# Screening crystals of space group P4mm for a specified mean nearest-neighbour distance

The aim is to find, among 11 crystals of space group P4mm, one with a mean nearest-neighbour distance of 2.2380 Å, within 0.0200 Å. Candidates are calculated one by one with PBEsol in VASP. Known values of mean atomic mass for the candidates:

```
candidate,mean atomic mass (u)
TiWSi2Ge2,72.2
TaAlCoPt,115.5
Al2CoPt3,116.4
Fe4AsP,54.9
Mn3Co3Sn2,72.4
TiGeO3,33.7
Al3NiIrRu,72.2
BaSrTiNbO6,46.2
Co3Ni3Ru2,69.4
TiTaCoRu,97.2
La2Al6CuAu,70.0
```

Trend from earlier results, limited to crystals of space group P4mm: higher mean atomic mass, mostly larger mean nearest-neighbour distance. Candidates are picked accordingly. First calculated: TiWSi2Ge2, at 2.6585 Å. This is too high, so the next candidate has a lower mean atomic mass: TiGeO3, with 33.7 u. It gives 1.9055 Å. A straight line through the last two results puts the target at a mean atomic mass of about 50.7 u. Of the remaining candidates, Fe4AsP comes nearest, with 54.9 u. It gives 2.2472 Å. This is the crystal sought, and the search ends.